### Finding the biaxial strain in the (0001) plane at which PdTe2 (CdI2 type) reaches a set Fermi velocity

I want the biaxial strain in the (0001) plane that brings the Fermi velocity of PdTe2 (CdI2 type) to 6.812 ×10⁵ m/s, within 0.030 ×10⁵ m/s, and I find it through PBEsol calculations in Elk 10.4.9. Calculations can be run at -2.4, -1.2, 0, +1.2 and +2.4 %, but not at values in between or beyond these.

I start at 0 %, which gives 6.664 ×10⁵ m/s.

Since the result is too low and one point does not show the direction, I add a run at −1.2 %. It yields 6.805 ×10⁵ m/s. The search is complete after two runs, as the result falls within the tolerance.